Adjusting strain along [110] under uniaxial stress to reach a target transverse strain for BaMn2Sb2 (I4/mmm)

To identify the strain along [110] under uniaxial stress giving a transverse strain of -0.838 % (tolerance 0.100 %) for BaMn2Sb2 (I4/mmm), we performed PBEsol calculations in VASP 6.6.1 at several settings. Runs are available at -2.4, -1.2, +1.2 and +2.4 % and at no other settings.

Starting at -1.2 %, we obtain 0.495 %. The current value is too high. As a crystal that is stretched in one direction usually shrinks across it, the appropriate next setting is +2.4 %, and this yields -0.869 %.

This lies within the tolerance, and the search ends here. Exactly -0.838 % would be expected near +2.32 %, as estimated by interpolation between the runs.